We searched for the strain along [001] under uniaxial stress that brought the volume per atom of KZnF3 (cubic perovskite) to 14.009 Å³, to within 0.007 Å³, using PET-OMat-S calculations in UPET. Only a fixed set of settings was available for the simulations: -2.25, -1.5, -0.75 and 0 %.

The search began at 0 %, which gave 14.094 Å³. With the current value too high, the search drew on a basic fact: stretching a crystal usually gives it more volume. Following it, the next run was made at −0.75 % and gave 14.048 Å³. The last two runs, joined by a straight line, pointed to roughly −1.39 %. At −1.5 %, the closest setting on offer, the result was 14.005 Å³. That was close enough to 14.009 Å³, and the search ended after three runs.